### Looking through crystals that contain tin for the right density of states near the Fermi level

Which of the 9 crystals that contain tin has a density of states near the Fermi level of 0.149 states/eV per atom, give or take 0.010 states/eV per atom? I checked one candidate at a time with PBE calculations in VASP. These calculations start from structures that had already been relaxed with r2SCAN.

The table gives the mean atomic mass, known beforehand, for each candidate.

```
candidate	structure	mean atomic mass (u)
Zn2SnO3	I4/mmm	49.58
Au5Sn	R32	183.93
SiGeSn	Imm2	73.14
GeSnPb3	Cm	162.59
CuAg5Sn2	Pm	105.04
Cd3SnS4	Pm-3m	73.02
WGeSn	C2/m	125.06
Si3GeSn	R3m	55.12
Zr3Sn	Pm-3n	98.10
```

Among crystals that contain tin, a higher mean atomic mass has mostly gone with a higher density of states near the Fermi level in earlier results. That steered which candidate I picked next.

The first candidate was Si3GeSn, and its density of states near the Fermi level came out as 0.038 states/eV per atom.

That is too low, so the next candidate needed a higher mean atomic mass: Cd3SnS4, with 73.02 u. It gave 0.153 states/eV per atom.

That puts it within the tolerance, so I stopped the search with this crystal.